We have 10 crystals that contain silver. We look for one with a maximum zone-centre phonon frequency without LO shift of 656.25 cm⁻¹, within 10.00 cm⁻¹. Each candidate is calculated separately with PET-OMat-S, using UPET.

The mean atomic mass is known in advance for each crystal. Here are the values.

```
candidate,structure,mean atomic mass (u)
Ag5AuSn2,Pmm2,121.7
CoCu2Ag,P3m1,73.5
GaCuAg5Sn,Pmm2,98.9
Ag3SiP7,P2_1/m,51.7
NiCu3Ag2,C2/m,77.5
Li2AgN,P4/mmm,33.9
Mn2GaAg4Pb,R-3m,102.3
Co9Ag,Amm2,63.8
AlCuAg,C2/m,66.1
Ag2PdSn,P3m1,110.2
```

To choose, we look at earlier results for crystals that contain silver. There, a lower maximum zone-centre phonon frequency without LO shift mostly goes with a higher mean atomic mass.

First we calculate NiCu3Ag2. This gives 230.25 cm⁻¹.

This is too low. So we pick a crystal with a lower mean atomic mass: Li2AgN, with 33.9 u. It gives 654.44 cm⁻¹.

This is the crystal sought. We found it after two runs.